Calculations with UPET 0.3.1 at the PET-MAD-S 1.6 level are applied to 15 crystals of space group Fm-3m that contain chlorine, one at a time, to find a crystal whose density is 3.2 g/cm³ within 0.1 g/cm³.

The following table records the mean atomic mass, already known for every candidate.

| candidate | mean atomic mass (u) |
|---|---|
| K2TiCl6 | 37.64 |
| K2PbClF6 | 43.48 |
| Cs2NaScCl6 | 54.65 |
| Cs2NaLaCl6 | 64.04 |
| Cs2AgAsCl6 | 66.13 |
| Cs2SnCl6 | 66.36 |
| Rb2YAuCl6 | 66.95 |
| RbK2ScCl6 | 42.13 |
| Cs2CdPbCl6 | 79.81 |
| Cs2YAuCl6 | 76.44 |
| Na6BrClO2 | 28.53 |
| Cs2InAgCl6 | 70.12 |
| K2AuAsCl6 | 56.28 |
| Na2YAuCl6 | 54.46 |
| Rb2NaSbCl6 | 52.84 |

Among crystals of space group Fm-3m that contain chlorine, earlier results indicate that a higher mean atomic mass mostly goes together with a higher density, which served as a guide in selecting the next candidate.

The first candidate is Na6BrClO2, whose density comes out as 2.6 g/cm³. Because the last value is too low, RbK2ScCl6 is chosen next for its higher mean atomic mass of 42.13 u, yielding 2.1 g/cm³. The value for RbK2ScCl6 departs from the target rather than approaching it, a reminder that the mean atomic mass is not the only factor involved. Since the target is undershot, the next candidate is Cs2SnCl6, whose mean atomic mass is higher at 66.36 u, and it returns 3.5 g/cm³. On a linear estimate from the two latest results, the target corresponds to a mean atomic mass of roughly 61.17 u, so Cs2NaLaCl6 (64.04 u), the closest of those left, is calculated next and yields 3.2 g/cm³. As this result meets the target within the tolerance, this crystal is the one being looked for, and the search was complete after four runs.